# Searching single layers that contain chlorine for a target minimum direct gap

Among 12 single layers that contain chlorine, we looked for a minimum direct gap of 6.1 eV, within 0.2 eV. The minimum direct gap was computed with PBE in CP2K for one candidate at a time.

The candidates and their mean nearest-neighbour distance, taken from earlier calculations, are given below.

```
candidate   mean nearest-neighbour distance (Å)
YClO                                      2.507
MgCl2                                     2.552
Ga4N3Cl3                                  1.984
Zr4BrN4Cl3                                2.327
Hf2BrN2Cl                                 2.353
CaCl2                                     2.774
GaClO                                     2.319
Hf4BrN4Cl3                                2.292
CdCl2                                     2.677
CdSnCl6                                   2.527
In4N3Cl3                                  2.257
GaTeCl                                    2.354
```

Among single layers that contain chlorine, a larger mean nearest-neighbour distance mostly goes with a larger minimum direct gap, according to earlier results. This trend guided the search.

We began with In4N3Cl3, which gives 0.8 eV.

The result falls short of the target. CdCl2, with its larger mean nearest-neighbour distance of 2.677 Å, gives 3.9 eV.

The value is too low. The next candidate, CaCl2, has a larger mean nearest-neighbour distance of 2.774 Å and gives 6.1 eV.

CaCl2 gives 6.1 eV, which meets the target of 6.1 eV. In total we made three runs.